**Selecting from crystals of space group Pm a crystal with a required band gap**

Out of 12 crystals of space group Pm, I looked for one with a band gap of 0.77 eV, within 0.03 eV. Each candidate was calculated in turn using LDA in GPAW 26.7.0. Before these calculations, the structures were relaxed using a different method, r2SCAN+rVV10.

For each candidate, the known mean atomic mass is shown in the table below.

```
candidate     mean atomic mass (u)
Pb4Bi4Te5Se5                 149.9
V3WTe7Se                     109.1
Ge5Sn3Se4S4                   72.7
Ge2Sn2Se3S                    81.5
Ge8Te3Se4S                    82.0
ReMo3Te4Se4                  108.4
W2Mo2Te7Se                   127.6
Mo4Te7Se                     113.0
Sn4TeSe2S                     99.1
Ta3WTe7Se                    141.6
WMo3Te4Se3S                  104.3
W3MoTe4Se4                   122.8
```

In earlier results for crystals of space group Pm, the mean atomic mass and the band gap mostly move in opposite directions, with a higher mean atomic mass going with a smaller band gap, and this guided the choice.

For the first candidate, ReMo3Te4Se4, the band gap is 0.00 eV.

The value is below the target, so the next candidate has a lower mean atomic mass. This is Ge5Sn3Se4S4 (72.7 u), which gives 0.82 eV.

A linear estimate based on the last two results suggests a mean atomic mass of about 74.9 u. Of the remaining crystals, Ge2Sn2Se3S (81.5 u) lies nearest to this, and its result is 0.75 eV.

As this falls within the tolerance, this crystal is the one sought, and no further crystals were examined.